Control of the biaxial strain in its plane to set the mean nearest-neighbour distance of ZrSnSe4 (single layer)

Calculations with revPBE (GPAW) are used to find the biaxial strain in its plane that brings the mean nearest-neighbour distance of ZrSnSe4 (single layer) to 2.733 Å, within 0.001 Å. Calculations are available only at the following settings: -1.5, -0.75, 0, +0.75 and +1.5 %.

The first run, at +0.75 %, gives 2.735 Å. The result so far is too high. Given that stretching a crystal usually moves its atoms apart, −0.75 % is chosen next and yields 2.723 Å. The target lies between the results at −0.75 % and +0.75 %. So the next run is at 0 %, between them. It gives 2.729 Å. No available setting reproduces 2.733 Å within the tolerance. The results for 0 % and +0.75 %, which are neighbours, lie on either side of it. Of the two, +0.75 % is closer, at 2.735 Å. A linear estimate between them gives about +0.50 %.